On the biaxial strain in the (0001) plane required for a given band gap of BPO4 (P3_121)

To find the biaxial strain in the (0001) plane at which BPO4 (P3_121) has a band gap of 7.239 eV (within 0.010 eV), I ran a series of BLYP+D3 calculations in SIESTA. Before these calculations, the structures were relaxed with a different method, PBEsol. Calculations can only be run at the following settings: 0, +1, +2 and +3 %.

At +3 %, the calculation gives 7.146 eV. With the first run at the end of the available range giving a value that is too low, all remaining settings lie on one side of it. Of these, +1 % is tried next and gives 7.333 eV. A straight line through the last two runs reaches the target at about +2.0 %. The nearest available setting is +2 %, which gave 7.240 eV. That is close enough to the target of 7.239 eV, and the search concludes after three runs.